What biaxial strain in its plane gives CdH2O2 (single layer) the ionisation energy we want?

At which biaxial strain in its plane does the ionisation energy of CdH2O2 (single layer) reach 4.34 eV, give or take 0.01 eV? Calculations with PBEsol+SOC in GPAW can answer that. For the geometry, an earlier relaxation with PBEsol was used. Results can be obtained for -2, -1, 0, +1 and +2 % and nothing in between.

At 0 %, the first calculation comes out at 4.28 eV.

That is too low, and a single run does not show which way to go, so the next run is at -1 %. It gives 4.23 eV.

The last two runs, joined by a straight line, reach the target at roughly +1.2 %. So the next run is at +1 %, the nearest setting available, giving 4.34 eV.

This is close enough to the target of 4.34 eV, and the search stops.